Using PBEsol in VASP, we look for the pressure at which ZrWN2 (P4/mmm) reaches a lattice parameter a of 3.1193 Å, allowing 0.0007 Å either way. The available settings are 0, 1.5, 3 and 4.5 GPa, and no others can be run.

The first result, at 1.5 GPa, is 3.1239 Å. Given that pressure usually shortens the lattice parameters, and with the last value too high, the search moves on to 3 GPa. That run gives 3.1192 Å. The target of 3.1193 Å is met within the tolerance, and the search ends here.